Searching crystals that contain gallium for a chosen band gap

The goal was to find, among 12 crystals that contain gallium, a crystal with a band gap of 1.060 eV, give or take 0.080 eV. Candidates were calculated one by one with rSCAN in GPAW 26.7.0. For each candidate, the mean nearest-neighbour distance was known from previous calculations. These values are collected in the following table.

| candidate | structure | mean nearest-neighbour distance (Å) |
|---|---|---|
| Ga4As3P | P-43m | 2.4174 |
| Al3GaP4 | P-43m | 2.3685 |
| VGa2 | P6_422 | 2.5599 |
| Ga2SeS | Pmn2_1 | 2.3627 |
| GaP | wurtzite | 2.3693 |
| Ga4As3P | Amm2 | 2.4184 |
| ScAl2GaN4 | P3m1 | 1.9242 |
| YGa6 | Pm-3m | 2.5706 |
| Nb3Ga | Pm-3n | 2.6526 |
| AlGa5As6 | P3m1 | 2.4577 |
| GaGe | zinc blende | 2.4795 |
| Al2Ga2Sb2AsP | Pm | 2.4740 |

The choice of candidates drew on a pattern seen earlier in crystals that contain gallium: where the mean nearest-neighbour distance was larger, the band gap was mostly smaller.

1. The calculation for VGa2, the first candidate, gave 0.000 eV.
2. That was too low, so the next candidate had a smaller mean nearest-neighbour distance: Al3GaP4, with 2.3685 Å. It gave 1.956 eV.
3. A linear estimate from the last two results pointed to a mean nearest-neighbour distance of roughly 2.4562 Å. The closest candidate left was AlGa5As6 (2.4577 Å), which gave 1.063 eV.

With that result, the search had found its crystal after three runs.